Search over biaxial strain in the (11-20) plane for a target strain normal to the plane in SiC (P6_3mc)

For SiC (P6_3mc), we searched for the biaxial strain in the (11-20) plane at which the strain normal to the plane equals −0.70 % to within 0.09 %, using PBEsol as implemented in the unnamed code. Runs could be performed only at -2.4, -1.2, +1.2 and +2.4 %.

At −1.2 %, the first calculation yields 0.46 %. Our value is too high. We know that a crystal that is stretched in a plane usually gets thinner across it, so the next setting to try is +2.4 %, and it yields −0.71 %. This value is close enough to the target of −0.70 %, and no further runs are needed. Interpolation between the runs suggests that the value equals −0.70 % at about +2.37 %.